Among 12 crystals that contain calcium, we look for one with a maximum zone-centre phonon frequency without LO shift of 970.96 cm⁻¹, within 20.00 cm⁻¹. Each candidate is calculated in turn, using PBEsol in the unnamed plane-wave code.

We already have the volume per atom for each candidate from previous calculations:

| candidate | volume per atom (Å³) |
|---|---|
| CaCuSe2 (P4/mmm) | 22.22 |
| BaCaZr2O6 (Amm2) | 14.30 |
| CaIn2O4 (spinel) | 14.21 |
| CaTiF6 (Fm-3m) | 17.40 |
| CaCuBi (P6_3mc) | 22.94 |
| SrCaPI (Pmm2) | 41.27 |
| Ca2ZnO3 (P-3m1) | 12.09 |
| Ca2AlAgTe4 (I-42m) | 35.98 |
| Ba4CaO5 (I4/m) | 19.22 |
| Ca5Br8Cl2 (P4/n) | 26.51 |
| BaCa3Nb2Al2O12 (I4mm) | 11.80 |
| Ca2SnO4 (Pbam) | 12.91 |

In earlier results for crystals that contain calcium, candidates with a larger volume per atom have mostly had a lower maximum zone-centre phonon frequency without LO shift, which points the search in a useful direction. For the first candidate, Ba4CaO5, the calculation gives 326.18 cm⁻¹. That is too low, so next we take a crystal with a smaller volume per atom: BaCa3Nb2Al2O12, whose volume per atom is 11.80 Å³. It gives 959.19 cm⁻¹. This result is within the tolerance of the target value, so the search stops, having needed two runs.